In this part we want to find the biaxial strain in the (0001) plane at which the volume per atom of WMoTe2Se2 (P-6m2) reaches 23.254 Å³, within 0.080 Å³. To answer this we ran calculations with rev-vdW-DF2 in VASP 6.6.1. Only the settings -2.4, -1.2, 0, +1.2 and +2.4 % were possible for the runs.

At 0 %, the result is 22.843 Å³. So far the value is too low. We know that stretching a crystal usually gives it more volume, so the next step was +2.4 %, which gave 23.678 Å³.

From a straight line through the last two runs we expect the target at about +1.2 %. The nearest setting is +1.2 %, giving 23.259 Å³. This is close enough to 23.254 Å³, and we are done after three runs.